### Finding the biaxial strain in the (0001) plane that gives Pt2SnS6 (P-31m) a chosen in-plane stress

Using SevenNet-l3i5+D3(BJ) in SevenNet, we look for the biaxial strain in the (0001) plane that brings the in-plane stress of Pt2SnS6 (P-31m) to 2.784 GPa, within 0.300 GPa. You may choose only among -2, -1, +1 and +2 %, since no other settings can be run.

At -1 %, the first run gives a value of -1.488 GPa.

We know that more stretching needs more tensile stress. With the current value too low, this points to +2 % as the next setting, which gives 2.692 GPa.

That is close enough to 2.784 GPa, and no further runs are needed.